The question: which of 11 crystals with the cubic perovskite structure has a median optical transition energy of 17.00 eV, within 0.40 eV? We calculate the median optical transition energy with HSE06 in VASP, one candidate at a time.

From earlier calculations we already know the band gap of each candidate:

<table>
<tr><th>candidate</th><th>band gap (eV)</th></tr>
<tr><td>GeSiO3</td><td>3.51</td></tr>
<tr><td>LaInO3</td><td>3.25</td></tr>
<tr><td>RbCdF3</td><td>5.18</td></tr>
<tr><td>ZrGeO3</td><td>2.53</td></tr>
<tr><td>YAlO3</td><td>4.41</td></tr>
<tr><td>SrTiO3</td><td>3.33</td></tr>
<tr><td>KCdF3</td><td>5.07</td></tr>
<tr><td>GeSnO3</td><td>3.03</td></tr>
<tr><td>LaAlO3</td><td>4.90</td></tr>
<tr><td>TiGeO3</td><td>3.17</td></tr>
<tr><td>NaCdF3</td><td>4.50</td></tr>
</table>

We can use a trend from earlier results. For crystals with the cubic perovskite structure, the median optical transition energy is mostly higher where the band gap is larger.

1. Our first calculation, for ZrGeO3, gives 6.13 eV.
2. That is too low, so next we take a crystal with a larger band gap: KCdF3, whose band gap is 5.07 eV. It gives 16.26 eV.
3. Below the target, so we choose RbCdF3, whose band gap of 5.18 eV is larger, and obtain 16.74 eV.

So this is the crystal we wanted, and the search ends here.